Of 13 crystals that contain oxygen, I want the one whose minimum direct gap is 2.77 eV, within 0.20 eV. Calculations with G0W0@PBE in VASP 6.6.1 are done for one candidate at a time. Structural relaxation was done beforehand with PBE.

For all candidates the mean atomic mass is known in advance:

```
candidate  structure  mean atomic mass (u)
MgTiO3           R-3                    24
CaTiTeO2      P4/mmm                    50
MgSiO3          C2/m                    20
CdAs2O6        P-31m                    40
CdCO3           R-3c                    34
NaBiO2          P4mm                    66
ZrO2          rutile                    41
SrSc2HfO6     P4/mmm                    45
MgGa2SiO6      P-6m2                    29
Ba2NbAlO6      Fm-3m                    49
TiSnPb2O6      Fm-3m                    68
HfTiO4         P-4m2                    48
WO3           P6/mmm                    58
```

For crystals that contain oxygen, earlier results suggest that a higher mean atomic mass mostly goes with a smaller minimum direct gap, and the choice of candidates follows this.

I start with NaBiO2, which gives 2.29 eV. Below target. The next choice is WO3, with a lower mean atomic mass of 58 u, giving 1.84 eV. Against the tendency, WO3 moved the value away from the target. Mean atomic mass is clearly not all that counts. I continue. Since the value is too low, a lower mean atomic mass is needed. CaTiTeO2 has 50 u and gives 1.61 eV. CaTiTeO2 does not follow the rule of thumb: its result moved away from the target. So mean atomic mass is not the whole story. The search goes on. Since the value is too low, a lower mean atomic mass is needed. CdAs2O6 has 40 u and gives 3.97 eV. A linear estimate from the last two results gives a mean atomic mass of about 45 u. The closest remaining candidate is SrSc2HfO6 (45 u). Its result is 2.71 eV. The search is complete after five runs, since this crystal is the one that was looked for.